To find out which share of N replaced by O gives ZrHf2Ti2N5 (I4/mmm) a lattice parameter c of 22.257 Å, within 0.009 Å, we carry out a series of PET-OMat-S calculations in UPET 0.3.1. Calculations are available only at the following settings: 0, 4, 10 and 20 %.

Starting at 20 %, the result is 22.416 Å.

Starting at the limit of the range, the first run gave too high a value. The remaining settings all lie on one side of it. Of these, 4 % comes next. Its run gives 22.252 Å. This is close enough to 22.257 Å to end the search, which took two runs in total.